## Strain along [010] under uniaxial stress needed for a chosen volume per atom in Y3Hf3CoHg2 (Amm2)

We look for the strain along [010] under uniaxial stress at which Y3Hf3CoHg2 (Amm2) has a volume per atom of 23.56 Å³. A deviation of up to 0.01 Å³ is accepted. Each run is a PET-OMat-S calculation with UPET. Runs can be done at -2.4, -1.6, -0.8 and 0 % and nowhere else. Any answer has to come from one of these settings.

Run 1 is at -1.6 % and gives 23.60 Å³.

So far the result is too high. From physics, stretching a crystal usually gives it more volume. The next setting is chosen on the side this points to. -2.4 % gives 23.54 Å³.

-2.4 % and -1.6 % are neighbours among the available settings. Their results bracket the target of 23.56 Å³. Neither result is close enough. The better of the two is -2.4 %, which gives 23.54 Å³. On a straight line between them, the target would sit at about -2.13 %.